Target: mean nearest-neighbour distance = 2.7000 Å ± 0.0300 Å. Candidates: 8 crystals of space group Cm. Method: SevenNet-l3i5 in SevenNet, one candidate per run.

Values of mean atomic mass, already known for all candidates, are as follows.

| candidate | mean atomic mass (u) |
|---|---|
| Zn3AlGa2In3O12 | 42.8 |
| In3Sb2As | 110.5 |
| ZnHg5Te3Se3 | 140.7 |
| Hf6CoNi3Si6 | 92.2 |
| ZrNb3O8 | 41.5 |
| NbW4MoC6 | 83.0 |
| TiTa2CN2 | 75.0 |
| ZrTa3Si8 | 71.6 |

Earlier results for crystals of space group Cm show that those with a higher mean atomic mass mostly have a larger mean nearest-neighbour distance. This guides the choice of the next candidate.

The first candidate is ZrTa3Si8, with a mean nearest-neighbour distance of 2.5498 Å. Too low. Next: NbW4MoC6, with a higher mean atomic mass (83.0 u). Result: 2.1899 Å. The result for NbW4MoC6 moved away from the target, contrary to the rule of thumb, so the mean atomic mass does not determine the outcome alone. The search continues. Since the value lies below the target, ZnHg5Te3Se3 is chosen for its higher mean atomic mass of 140.7 u. It yields 2.7089 Å. The tolerance is met, and this crystal is the one looked for. The search took three runs.